Screening crystals that contain calcium for a target bulk modulus

We search 9 crystals that contain calcium for a bulk modulus of 112.70 GPa, within 4.00 GPa, with one AM05 calculation in SIESTA 5.4.2 per candidate.

Earlier calculations give the following values of volume per atom for the candidates.

| candidate | structure | volume per atom (Å³) |
|---|---|---|
| CaCu2S2 | I4/mmm | 16.264 |
| SrCaO2 | R-3m | 15.374 |
| Ca3In2 | P4/mbm | 30.968 |
| CaO | rock salt | 13.745 |
| NaCaLaBr6 | P312 | 33.028 |
| CaPd2 | cubic Laves | 18.251 |
| CaClF | P4/nmm | 17.108 |
| CaSnO3 | R-3 | 13.680 |
| CaIn2Te4 | I-4 | 35.348 |

Since earlier results for crystals that contain calcium show that a larger volume per atom mostly goes with a lower bulk modulus, the choice follows this trend.

NaCaLaBr6 comes first and gives 24.42 GPa.

Being too low, the result calls for a smaller volume per atom. CaO, with 13.745 Å³, gives 112.64 GPa.

It is thus the crystal sought, identified after two runs.